The task is to determine at which pressure the volume per atom of ZrTi2N3 (P-3m1) comes to 9.69 Å³ within 0.01 Å³. Each run is an LDA calculation in Quantum ESPRESSO 7.5. In this exercise the calculations can be carried out only at the settings 0, 2.5, 5 and 7.5 GPa, so the answer must be chosen from among these values.

The first run, at 0 GPa, gives 9.92 Å³.

At this stage the value is too high. It is known that pressure lowers the volume per atom, and so the setting 5 GPa should bring the value closer to the target. The run gives 9.77 Å³.

If the last two results are joined by a straight line, the target falls at about 7.7 GPa. We calculate at 7.5 GPa, the available setting nearest to it, and get 9.69 Å³.

Since this is close enough to the target of 9.69 Å³, no further runs are needed.